We need the biaxial strain in the (001) plane that brings the mean nearest-neighbour distance of ZrHfGe2O8 (I-4) to 1.868 Å, within 0.001 Å. Runs are made with SevenNet-0 in SevenNet. We can run at -1.5, -0.75, 0, +0.75 and +1.5 % and at no other setting.

Start at 0 %. Result: 1.854 Å.

The value so far is too low. Since stretching a crystal usually moves its atoms apart, the next setting is +1.5 %. It gives 1.868 Å.

The target was 1.868 Å. This result is within the tolerance, so the search stops.